Selecting among crystals of space group C2/m that contain chlorine by minimum direct gap

This section looks for one among 16 crystals of space group C2/m that contain chlorine with a minimum direct gap of 6.64 eV, within 0.20 eV. Candidates are calculated one at a time with HSE06@PBE in GPAW. All structures had first been relaxed with PBE+D3(BJ). The table lists each candidate with its mean atomic mass, which is already known.

| candidate | mean atomic mass (u) |
|---|---|
| NbCl4 | 46.9 |
| ZnCd2Cl6 | 55.9 |
| InAgCl4 | 60.7 |
| AlAuCl4 | 61.0 |
| Zr2Cd2P3Cl3 | 60.7 |
| AlCl3 | 33.3 |
| LiBiCl4 | 59.6 |
| LiGaCl4 | 36.4 |
| Hg3Bi2S2Cl8 | 91.2 |
| Cd3Bi2S2Cl8 | 73.5 |
| CdHgCl4 | 75.8 |
| ZrSnN2Cl2 | 51.5 |
| AlAgCl4 | 46.1 |
| YCl3 | 48.8 |
| Mg2CdCl6 | 41.5 |
| CaMg2Cl6 | 33.5 |

Earlier results for crystals of space group C2/m that contain chlorine show that those with a higher mean atomic mass mostly have a smaller minimum direct gap. This guides the choice. NbCl4 is the first candidate. Its minimum direct gap is 1.95 eV. This is too low. So the next candidate should have a lower mean atomic mass. It is AlCl3, with a mean atomic mass of 33.3 u. It gives 6.68 eV. That matches the target. No further crystal needs to be checked.